The question is which thickness of a film with (10-10) faces gives CdTe (wurtzite) an electron affinity of 3.497 eV, to within 0.030 eV, and it is answered by PBE0@PBE calculations in GPAW 26.7.0. The calculations use crystal structures that had already been relaxed with another method, r2SCAN. Here the available settings are 4, 7.9, 11.9 and 15.8 Å, and results exist for no others.

At 4 Å, the first run gives a value of 3.036 eV.

We started at one end of the available settings, and the value there is too low. Only the settings on the opposite side can help, so the next run uses 7.9 Å and yields 3.367 eV.

The last step went the right way but not far enough, so the next run is at 11.9 Å, further on. It gives 3.516 eV.

Since this lies within the tolerance of the target value, we stop here, having made three runs in total.